We search 12 films with (110) faces that contain vanadium for one with a surface energy of 2.7 J/m², within 0.1 J/m². One candidate at a time is calculated with PBEsol in the unnamed code. The following table gives the mean nearest-neighbour distance of the candidates, taken from earlier calculations.

| candidate | crystal structure | film | mean nearest-neighbour distance (Å) |
|---|---|---|---|
| VRu(110) | CsCl type | 12.6 Å | 2.5166 |
| VCrAs2(110) | Pmc2_1 | 14.4 Å | 2.3779 |
| Mg2V2O7(110) | C2/m | 5.0 Å | 1.7615 |
| V2In(110) | I4/mmm | 8.9 Å | 2.4723 |
| TiVC2(110) | P4/mmm | 8.4 Å | 2.0382 |
| Li2VO2F(110) | C2/m | 7.9 Å | 1.9091 |
| V(110) | bcc | 8.4 Å | 2.4570 |
| NbVO4(110) | I4_1md | 9.4 Å | 1.8941 |
| TiVGe4(110) | F222 | 8.5 Å | 2.5223 |
| V8Au(110) | I4/mmm | 12.5 Å | 2.5297 |
| V3GeN(110) | Cmcm | 5.7 Å | 1.9986 |
| MgVO3(110) | Cmcm | 4.7 Å | 1.7341 |

Among films with (110) faces that contain vanadium, a larger mean nearest-neighbour distance mostly goes with a higher surface energy, as earlier results show. We use this to choose among the candidates.

Starting with V3GeN(110), we obtain 2.5 J/m². To raise the result, we choose a larger mean nearest-neighbour distance. The candidate TiVC2(110) (2.0382 Å) gives 1.6 J/m². For TiVC2(110), the value went the wrong way, contrary to the rule of thumb. This shows that the mean nearest-neighbour distance is not the only factor. We continue. To raise the result, we choose a larger mean nearest-neighbour distance. The candidate V2In(110) (2.4723 Å) gives 2.0 J/m². This is too low, so the next candidate should have a larger mean nearest-neighbour distance. We take V8Au(110), whose mean nearest-neighbour distance is 2.5297 Å. It gives 3.3 J/m². Linear estimate: a mean nearest-neighbour distance of about 2.5032 Å. Nearest candidate left: VRu(110), with 2.5166 Å. Result: 2.6 J/m². The value is within the tolerance. This crystal is therefore the one sought, and the search ends after five runs.